### Crystals of space group Amm2 with a target Debye temperature: a computational search

Among 13 crystals of space group Amm2, we seek one with a Debye temperature of 253.6 K within 10.0 K. The Debye temperature is calculated for one candidate at a time with SevenNet-0 in SevenNet. Previously calculated values of the mean nearest-neighbour distance are available for all candidates and are reported in the table that follows.

| candidate | mean nearest-neighbour distance (Å) |
|---|---|
| Ca8BiSb3O2 | 2.70 |
| YFeNi2Pt2 | 2.55 |
| Ti2TaPd3Si3 | 2.53 |
| BaSrHfTiO6 | 2.12 |
| BaSrRu2O6 | 2.14 |
| Ti3NbSi8 | 2.51 |
| SrCaHf2O6 | 2.16 |
| CaHf2PbO6 | 2.13 |
| Rb2CuAuO4 | 2.12 |
| Co9Cu5 | 2.43 |
| Zr3HfS8 | 2.58 |
| Cu2AgSn | 2.74 |
| BaCaTi4Pb2O12 | 1.99 |

Earlier results for crystals of space group Amm2 show that those with a larger mean nearest-neighbour distance mostly have a lower Debye temperature. This tendency guides the choice of candidates. For the first candidate, YFeNi2Pt2, the calculation yields 270.4 K. This result is too high, so a crystal with a larger mean nearest-neighbour distance is chosen next: Zr3HfS8, with a mean nearest-neighbour distance of 2.58 Å. It gives 249.0 K. Accordingly, this is the crystal in question, and the search ends here.